For V2O3 (R-3c), the question is which biaxial strain in the (11-20) plane yields a strain normal to the plane of −1.4 % within 0.2 %. Calculations with r2SCAN, carried out in VASP 6.6.1, provide the answer. Calculations are available only at the following settings: -1, -0.5, +0.5 and +1 %.

We begin at +0.5 %, where the calculation yields −0.8 %.

The current value is too high, and the physics offers a clear guide here: a crystal that is stretched in a plane usually gets thinner across it. Following this, the search turns to +1 %, where the value is −1.5 %.

The value falls within the tolerance, and the search stops here, having used two runs.

Interpolated between the runs, the setting for exactly −1.4 % is about +0.929 %.